# Adjusting the biaxial strain in the (0001) plane to reach a set mean nearest-neighbour distance in GaInAs2 (R3m)

We sought the biaxial strain in the (0001) plane at which the mean nearest-neighbour distance of GaInAs2 (R3m) reaches 2.526 Å to within 0.001 Å, using PBE calculations in VASP. Runs are available at -1.5, -1, -0.5 and 0 % and at no other settings.

We began at 0 %, which yielded 2.539 Å. The next setting, -0.5 %, was selected on physical grounds: the value so far was too high, and stretching a crystal usually moves its atoms apart. This run gave 2.535 Å. A linear estimate based on the last two runs places the target near -1.63 %. We therefore calculated at -1.5 %, the closest available setting, and obtained 2.525 Å. The result is within the tolerance, and no further runs were needed. In total the search took three runs.